### Locating the biaxial strain in the (010) plane that gives CdHgPCl (Pmm2) a chosen strain normal to the plane

For CdHgPCl (Pmm2), the question is which biaxial strain in the (010) plane gives a strain normal to the plane of 0.398 %, to within 0.080 %. It is answered with PBE calculations in VASP. Only the following settings can be calculated: -2.4, -1.2, +1.2 and +2.4 %.

First run: −0.343 % at +1.2 %. Because a crystal that is stretched in a plane usually gets thinner across it, a value that is too low points towards −1.2 %. That setting yields 0.424 %. That meets the target of 0.398 % within the tolerance, and the search stops after two runs.